### Finding the pressure that gives MoSe2 (2H-MoS2 type) a chosen density

The pressure is adjusted until the density of MoSe2 (2H-MoS2 type) lies within 0.1 g/cm³ of 8.8 g/cm³. Each run uses r2SCAN+rVV10 as implemented in the unnamed code. Only the settings 0, 0.9, 2.1, 4.5, 9, 15, 22.5 and 30 GPa are accessible in the calculations.

A first calculation is made at 0 GPa. It yields 6.8 g/cm³. The value obtained so far was too low. It is known that pressure raises the density. The next run therefore used 4.5 GPa, on the side this points to. It gave 7.3 g/cm³. A linear estimate puts the target at roughly 18.00 GPa. The nearest setting, 15 GPa, gives 8.1 g/cm³. Drawing a straight line through the last two points places the target near 24.19 GPa. At 22.5 GPa, the nearest setting, the result is 8.5 g/cm³. The last two runs suggest, by a linear estimate, a setting of about 28.13 GPa. The closest available one is 30 GPa. It gives 8.9 g/cm³. This result lies within the tolerance, so the search ends here.